### Finding a crystal with a set band gap among crystals of space group C2

Search over 9 crystals of space group C2 for a band gap of 1.673 eV, to within 0.100 eV. Calculations: PBE in VASP 6.6.1, one crystal at a time. From previous calculations, the volume per atom of each candidate is as follows.

| candidate | volume per atom (Å³) |
|---|---|
| ZrHfSi2Ge2 | 17.25 |
| Mg2C2S3O3 | 18.55 |
| YSc2AlGaInN6 | 11.63 |
| ScB3O6 | 11.94 |
| MgGeSn2N4 | 15.15 |
| Ti3Si3S2O2 | 14.70 |
| CuAuSi4Sn4 | 21.40 |
| Ag2P2Te5S | 29.10 |
| Zr3Ge3N8 | 13.08 |

Within crystals of space group C2, earlier results suggest that a larger volume per atom mostly means a smaller band gap. Candidates picked with that in mind.

First candidate: MgGeSn2N4, band gap 0.829 eV. Since the last result is too low, tried ScB3O6 (a smaller volume per atom, 11.94 Å³) and got 4.194 eV. A straight line through the last two results puts the target at a volume per atom of about 14.34 Å³. Nearest of those left is Ti3Si3S2O2, at 14.70 Å³, and it gives 0.000 eV. Linear estimate from the last two results: target near a volume per atom of 13.60 Å³. Closest remaining candidate is Zr3Ge3N8 (13.08 Å³). Result: 1.675 eV. This is the crystal sought (target 1.673 eV). Search stopped after four runs.